At which share of Zn replaced by Mg does the volume per atom of ZnS (wurtzite) reach 22.02 Å³, within 0.20 Å³? Calculations with PET-OMat-S in UPET 0.3.1 are used to find out. No setting other than 0, 16.7, 50, 83.3 and 100 % is available for a run.

At 100 %, the starting point, the result is 23.08 Å³. A value too high at the extreme setting leaves settings on one side only. Of these, 83.3 % comes next. Its result is 22.61 Å³. By a linear estimate from the two most recent runs, the target lies at about 62 %. At 50 %, the nearest available setting, the result is 21.65 Å³. The target of 22.02 Å³ falls between the results of the neighbouring settings 50 % and 83.3 %. Both results lie outside the tolerance, so no setting is found. Of the two, 50 % comes closest, with 21.65 Å³. Interpolating linearly gives about 63 %.